Finding the biaxial strain in the (10-10) plane at which AlInO3 (R3c) has the required effective hole mass

For AlInO3 (R3c), the biaxial strain in the (10-10) plane that gives an effective hole mass of 2.56 mₑ, within 0.01 mₑ, is sought here with LDA in CP2K 2026.2. Calculations can be carried out only at the following settings: -0.5, 0, +0.5 and +1 %.

Starting at −0.5 %, the result is 2.77 mₑ. With the first run at the end of the available range and its result too high, all remaining candidates lie on one side. 0 % is tried next and gives 2.71 mₑ.

From a linear estimate through the last two runs, the target lies near +1.25 %. The run at +1 %, the closest available, gives 2.55 mₑ. Here the result falls within the tolerance, which concludes the search.